## Searching crystals that contain phosphorus for a target longitudinal speed of sound

Among 9 crystals that contain phosphorus, the aim is to find one whose longitudinal speed of sound equals 6.703 km/s to within 0.080 km/s. Candidates are calculated one after another with PET-OMAD-S in UPET.

The candidates and their known mean atomic mass are listed in the table below.

| candidate | mean atomic mass (u) |
|---|---|
| Al3In2As2P3 (R3m) | 55 |
| Ga8SbP5N2 (R3m) | 54 |
| In3Sb2P (Imm2) | 103 |
| GaIn2P3 (I-4m2) | 65 |
| In2AsP (F-43m) | 84 |
| Ga2InP3 (P3m1) | 58 |
| In2B3P5 (Imm2) | 42 |
| Al4Sb3P (P-43m) | 63 |
| AlB2SbAsP (Cm) | 46 |

Among crystals that contain phosphorus, a higher mean atomic mass mostly goes with a smaller value of longitudinal speed of sound, according to earlier results. The search makes use of this.

For In3Sb2P, the first candidate, the calculation gives 3.701 km/s.

To raise the value, the next candidate is In2B3P5, with a lower mean atomic mass of 42 u. Its result is 6.716 km/s.

This crystal matches the target 6.703 km/s, so the search stops here after two runs.